For Si7SnC8 (P3m1), the aim is a band gap of 1.900 eV, within 0.006 eV. The question is what strain along [0001] under uniaxial stress gets there, and HSE06@PBE calculations in GPAW answer it. The structures themselves come from an earlier relaxation with PBEsol. Runs are possible at -3, -2, -1 and 0 %, and at no other settings.

The first run, at 0 %, gives 1.740 eV. With the first run at a limit of the range and its value too low, the remaining candidates all lie on one side. Trying −1 % next gives 1.834 eV. By a linear estimate from the last two runs, the target lies near −1.7 %. The run at −2 %, the nearest setting available, gives 1.900 eV. That is within the tolerance, so the search ends after three runs.

Laid out in order, the runs described above look like this.

```
strain (%)	band gap (eV)
0	1.740
-1	1.834
-2	1.900
```